The question here is at which strain along [001] under uniaxial stress the mean nearest-neighbour distance of ZnTe (zinc blende) reaches 2.6741 Å, within 0.0004 Å. I answered it with PBE calculations in VASP. We were limited to runs at -1.6, -0.8, 0, +0.8 and +1.6 %.

At 0 %, the first run gives 2.6761 Å.

So far the result is too high. Since stretching a crystal usually moves its atoms apart, the next setting should be -1.6 %. The run with -1.6 % gives 2.6722 Å.

I drew a straight line through the last two results. It meets the target at about -0.82 %. The nearest setting is -0.8 %, which gives 2.6741 Å.

The target of 2.6741 Å is met within the tolerance. The search took three runs.